## Finding a target minimum direct gap among crystals that contain indium

Target: a minimum direct gap of 3.19 eV, tolerance 0.10 eV, among 11 crystals that contain indium. The calculations use HSEsol in the unnamed plane-wave code and treat one candidate at a time. The geometries are those relaxed beforehand with PBE.

The mean atomic mass of each candidate, known beforehand, appears below.

```
candidate	structure	mean atomic mass (u)
Y3In2N5	R-3m	56.64
TaInO3	R32	68.75
Al3In2N5	R-3m	38.06
GaIn3O6	R3	51.02
Al3GaInAs5	R3m	64.01
AlInO3	R32	37.96
AlInCu2O4	P-3m1	41.61
MgIn2O4	spinel	45.42
InBiO2	P4mm	88.95
In4As3P	Cmm2	89.38
AlGa2In3N6	Cm	49.58
```

The choice follows a trend seen in earlier results for crystals that contain indium. Those with a higher mean atomic mass mostly have a smaller minimum direct gap.

We start with TaInO3. Its minimum direct gap comes out as 0.24 eV.

Since the value is too low, we choose AlInO3, whose mean atomic mass is lower at 37.96 u. Its result is 4.15 eV.

By a straight line through the last two results, the target lies near a mean atomic mass of 45.52 u. Closest among those left is MgIn2O4 with 45.42 u, and it gives 3.22 eV.

This is the crystal sought. The search takes three runs in all.